A search among crystals that contain sulfur for a chosen density

Which of 8 crystals that contain sulfur has a density of 5.825 g/cm³, within 0.100 g/cm³? To find out, I calculated the density of the candidates one at a time with PET-OMat-S+D3(BJ) in UPET. The table below lists the mean atomic mass of each candidate, which was known beforehand:

```
candidate           mean atomic mass (u)
PtSn2Se4S2 (Cm)                       90
InSbTe2S (R3m)                       105
Mg3HgSe2S2 (Cm)                       62
LaAlS3 (I-4m2)                        52
Bi2Sb2Te2Se3S (Pm)                   119
ZrHf4S10 (C2/m)                       75
Zn3CdSe2S2 (P3m1)                     66
ZnCd5S6 (P31m)                        68
```

Earlier results for crystals that contain sulfur show that those with a higher mean atomic mass mostly have a higher density. I used this to guide the choice of candidates.

I began with InSbTe2S, whose density came out as 6.132 g/cm³. The result being too high, the next candidate was PtSn2Se4S2, which has a lower mean atomic mass (90 u). It gave 6.648 g/cm³. The value for PtSn2Se4S2 departed from the target rather than approaching it. The mean atomic mass therefore cannot be all that matters, but the search continued. To bring the value down, the next crystal needed a lower mean atomic mass. I took ZrHf4S10, with 75 u, and the result was 5.778 g/cm³. That result identifies the crystal I was looking for, and no further candidates were examined.